W3MoSi8 (C2/m): solving for the pressure that yields a given lattice parameter c

This search looks for the pressure that brings the lattice parameter c of W3MoSi8 (C2/m) to 8.4643 Å within 0.0060 Å, using SIESTA with PBE. The set of settings that can be run is fixed to 0, 2.5, 5 and 10 GPa.

Running at 0 GPa first, we obtain 8.5227 Å.
The current result is too high. It is known that pressure usually shortens the lattice parameters, so the search continues with 2.5 GPa. This gives 8.4937 Å.
Drawing a straight line through the last two points puts the target near 5.0 GPa. We run at 5 GPa, the closest setting we can use, and get 8.4648 Å.
That is close enough to 8.4643 Å, and the search ends after three runs.

The table below lists every run described above, in the order they were carried out.

```json
[
  {"pressure (GPa)": 0, "c (Å)": 8.5227},
  {"pressure (GPa)": 2.5, "c (Å)": 8.4937},
  {"pressure (GPa)": 5, "c (Å)": 8.4648}
]
```